Calculations with PBE in CP2K are used to establish the biaxial strain in the (001) plane that gives C (diamond) an in-plane stress of 19.84 GPa, to within 2.00 GPa. Calculations are available only at the settings -2, -1, +1 and +2 %.

Starting at +1 %, the calculation yields 11.02 GPa. The current value being too low, the next setting is taken on the side indicated by the fact that more stretching needs more tensile stress. At +2 %, 21.22 GPa is found. The tolerance is met, and no further runs are needed. In all, two runs were made.